Debye temperature of crystals that contain phosphorus: search for a target value

To identify a crystal with a Debye temperature of 349 K (tolerance 10 K) among 12 crystals that contain phosphorus, candidates were calculated sequentially with PET-OMat-S+D3(BJ) in UPET 0.3.1. The following table lists the candidates with their mean atomic masses, which are known beforehand.

| candidate | structure | mean atomic mass (u) |
|---|---|---|
| In4Sb2AsP | P-42m | 101 |
| AlGa2In3P6 | P3m1 | 58 |
| AgSi2P3 | Imm2 | 43 |
| Ga4In3P7 | R3m | 60 |
| B6Sb5P | P31m | 59 |
| InBAsP | R3m | 58 |
| In4SbAsP2 | Amm2 | 90 |
| AlGa2AsP2 | Cm | 51 |
| BP | zinc blende | 21 |
| In2AsP | P3m1 | 84 |
| Ba2PI | R-3m | 108 |
| Ga5AsP4 | I-4 | 55 |

The selection uses a trend from earlier results for crystals that contain phosphorus: where the mean atomic mass is higher, the Debye temperature is mostly lower.

AgSi2P3 is calculated first and gives 401 K. The result exceeds the target. The next candidate has a higher mean atomic mass: AlGa2AsP2 (51 u), which gives 405 K. The result for AlGa2AsP2 moved away from the target, contrary to the rule of thumb, so the mean atomic mass is not the only factor. The search continues. Since the value is above the target, InBAsP is chosen next for its higher mean atomic mass of 58 u. It yields 365 K. A linear estimate from the last two results gives a mean atomic mass of roughly 61 u. The closest remaining candidate is Ga4In3P7 (60 u), with a result of 343 K. The crystal therefore matches the target, and no further candidates are needed.